**Selecting from crystals of space group P-43m that contain nitrogen by refractive index**

We seek, among 12 crystals of space group P-43m that contain nitrogen, one with a refractive index of 2.207 (tolerance 0.010). Candidates are calculated one by one with PBE in VASP.

The candidates and their band gaps, as found in earlier calculations, are given in the table.

\begin{tabular}{lr}
\hline
candidate & band gap (eV) \\
\hline
Al3BN4 & 3.4 \\
B4PN3 & 1.7 \\
AlB3N4 & 3.6 \\
SiGeC4N8 & 4.4 \\
Al3InN4 & 2.4 \\
Mg4TiN4 & 2.3 \\
ScAl3N4 & 3.2 \\
Sc3AlN4 & 2.4 \\
Mg4HfN4 & 2.3 \\
InB3N4 & 3.4 \\
Mg4ZrN4 & 2.4 \\
Ga3AlN4 & 2.2 \\
\hline
\end{tabular}

For crystals of space group P-43m that contain nitrogen, earlier results show the refractive index is mostly lower where the band gap is larger. That points the way.

We begin with Al3InN4, which gives 2.314. The value is too high. Moving to a larger band gap, ScAl3N4 (3.2 eV) gives 2.320. The result for ScAl3N4 moved away from the target, against the rule of thumb, so the band gap is not all that counts. The search continues. Since the value exceeds the target, we choose a larger band gap: Al3BN4 (3.4 eV), which gives 2.203. That matches the target within the tolerance, and the search is complete after three runs.